We sought, among 13 crystals with the cubic perovskite structure that contain bromine, a crystal with a volume per atom of 43.63 Å³ to within 1.00 Å³. Candidates were calculated one after another with PBE using VASP.

The known values of the mean atomic mass for the candidates are given in the following table.

| candidate | mean atomic mass (u) |
|---|---|
| TiBrF3 | 36.95 |
| TlHgBr3 | 128.94 |
| WBrF3 | 64.15 |
| NaSrBr3 | 70.06 |
| RuBrF3 | 47.59 |
| SrTlBr3 | 106.34 |
| CsPbBr3 | 115.96 |
| SnBrCl3 | 60.99 |
| MoBrF3 | 46.57 |
| MgPbBr3 | 94.24 |
| KSrBr3 | 73.29 |
| LiGeBr3 | 63.86 |
| NaTiBr3 | 62.11 |

The choice of candidates was guided by earlier results for crystals with the cubic perovskite structure that contain bromine, in which a higher mean atomic mass mostly goes with a larger volume per atom.

The first candidate, TiBrF3, gives a volume per atom of 19.51 Å³. Since the result is too low, SrTlBr3, whose mean atomic mass is higher at 106.34 u, was calculated next, giving 42.14 Å³. Linear estimation from the two most recent results points to a mean atomic mass of about 110.91 u. Among the remaining crystals, CsPbBr3, with 115.96 u, is closest and gave 43.45 Å³. With the tolerance met, this crystal is identified as the one sought.